We look for the biaxial strain in the (0001) plane that brings the in-plane stress of GeTe (R3m) to −2.23 GPa, to within 0.20 GPa, with r2SCAN calculations run in VASP. The available settings are -2.4, -1.2, +1.2 and +2.4 %, and no others.

At +1.2 %, the first result is 1.10 GPa.

So far the result is too high, and more stretching needs more tensile stress. The search therefore moves to −2.4 % and obtains −2.30 GPa. That meets the target −2.23 GPa within the tolerance. Search complete after two runs.